The task is to find, among 11 crystals that contain silicon, a crystal whose minimum direct gap is 1.33 eV within 0.20 eV. I run HSE06 in VASP 6.6.1 for one candidate after another. For the structures themselves I relied on a prior relaxation with r2SCAN. For each candidate I already have the mean atomic mass, shown in the table below.

| candidate | structure | mean atomic mass (u) |
|---|---|---|
| SiGe4Sn | P2_1 | 72.89 |
| ZrSi2GeO8 | Cm | 29.00 |
| Si7Ge | Amm2 | 33.65 |
| TiSiO4 | P-3m1 | 23.32 |
| Si11Ge | P3m1 | 31.80 |
| Si5Sn | Imm2 | 43.19 |
| SrGaSiH | P3m1 | 46.61 |
| Ti2SiGeO8 | Imm2 | 27.04 |
| Si2GeO6 | C2 | 24.98 |
| HfSiO4 | P-3m1 | 45.10 |
| LuYSi2O7 | C2/c | 39.28 |

For crystals that contain silicon, a higher mean atomic mass has mostly gone with a smaller minimum direct gap in earlier results, and this guides my choice. The first candidate is TiSiO4, and its minimum direct gap comes out as 4.81 eV. I need a lower value, so I go to a crystal with a higher mean atomic mass. For Si5Sn, with 43.19 u, I get 1.14 eV. It matches the target of 1.33 eV within the tolerance, so this is the crystal I was looking for.